## The biaxial strain in the (10-10) plane that gives MnFe3Co2 (P-3m1) a chosen density of states near the Fermi level

This entry records a search for the biaxial strain in the (10-10) plane at which MnFe3Co2 (P-3m1) attains a density of states near the Fermi level of 1.119 states/eV per atom to within 0.004 states/eV per atom, using LDA in SIESTA 5.4.2. Structural relaxation was done separately, with PBEsol, prior to the calculations reported here. For this question the available runs cover -1, 0, +1 and +2 % only.

At 0 %, the starting point, the calculation yields 1.143 states/eV per atom. The result is above what is sought. To learn which way the setting should change, a second calculation is done at −1 %, which gives 1.181 states/eV per atom. A straight line through the last two runs reaches the target at about +0.6 %. The nearest available setting is +1 %, which gives 1.118 states/eV per atom. The value is close enough to the target of 1.119 states/eV per atom, which ends the search after three runs.